# Screening sheets that contain nickel for a given ionisation energy

Which of the 11 sheets that contain nickel has an ionisation energy of 6.3 eV, to within 0.1 eV? Calculations with rev-vdW-DF2 in VASP 6.6.1 answer this, taking one candidate at a time. Earlier calculations give the following values of mean nearest-neighbour distance for the candidates.

```json
[
  {"candidate": "NiCl2", "form": "single layer", "mean nearest-neighbour distance (Å)": 2.384},
  {"candidate": "NiPtO4", "form": "single layer", "mean nearest-neighbour distance (Å)": 1.923},
  {"candidate": "CdNi2Br6", "form": "2 layers", "mean nearest-neighbour distance (Å)": 2.567},
  {"candidate": "Ni2BrCl3", "form": "2 layers", "mean nearest-neighbour distance (Å)": 2.408},
  {"candidate": "NiO2", "form": "3 layers", "mean nearest-neighbour distance (Å)": 1.876},
  {"candidate": "NiCl2O8", "form": "single layer", "mean nearest-neighbour distance (Å)": 1.512},
  {"candidate": "TiNiCl6", "form": "2 layers", "mean nearest-neighbour distance (Å)": 2.354},
  {"candidate": "NiSnBr6", "form": "single layer", "mean nearest-neighbour distance (Å)": 2.554},
  {"candidate": "NiPbI4", "form": "single layer", "mean nearest-neighbour distance (Å)": 2.863},
  {"candidate": "CoNiBr4", "form": "single layer", "mean nearest-neighbour distance (Å)": 2.536},
  {"candidate": "V2NiO6", "form": "2 layers", "mean nearest-neighbour distance (Å)": 1.729}
]
```

Earlier results for sheets that contain nickel show that those with a larger mean nearest-neighbour distance mostly have a lower ionisation energy. This guides the choice of the next candidate.

The first candidate is NiCl2, with an ionisation energy of 6.6 eV. The value is above the target, which calls for a larger mean nearest-neighbour distance. NiSnBr6, at 2.554 Å, gives 6.5 eV. Too high. Next: CdNi2Br6, with a larger mean nearest-neighbour distance (2.567 Å). Result: 6.3 eV. This crystal is the one sought, and the search ends after three runs.